Zn3SiO5 (P4/nmm): transverse speed of sound against share of Zn replaced by Mg

Calculations with SevenNet-l3i5 in SevenNet are used to find a suitable share of Zn replaced by Mg for Zn3SiO5 (P4/nmm). The target is a transverse speed of sound of 4.41 km/s. The tolerance is 0.07 km/s. The available settings are limited to 33.3, 66.7, 83.3 and 100 %.

The search starts at 100 %. The result is 4.84 km/s. An extreme setting was used first. Its result is too high. This leaves the settings on one side only. The workflow selects 83.3 % from them and obtains 4.43 km/s. This value lies within the tolerance. The search is complete after two runs.